### Screening crystals with the Heusler structure for a target effective electron mass

Among 9 crystals with the Heusler structure, which one has an effective electron mass of 0.30 mₑ to within 0.01 mₑ? I find out by calculating candidates one by one with r2SCAN, in GPAW.

For each candidate, the table gives its band gap from earlier calculations.

| candidate | band gap (eV) |
|---|---|
| NaLi2As | 1.647 |
| CsNa2As | 1.186 |
| CsNa2Bi | 0.653 |
| CsNa2P | 1.358 |
| Ca2AuN | 0.474 |
| CsNa2Sb | 1.143 |
| NaLi2Bi | 0.865 |
| NaLi2P | 1.937 |
| Ba2AgSb | 0.436 |

Among crystals with the Heusler structure, a larger band gap has mostly gone with a larger effective electron mass in earlier results. I let this guide which candidate to try.

I start with NaLi2Bi and obtain 0.26 mₑ.

That is too low, so I turn to a crystal with a larger band gap: CsNa2Sb, whose band gap is 1.143 eV. It gives 0.31 mₑ.

This crystal meets the target of 0.30 mₑ, so the search ends here.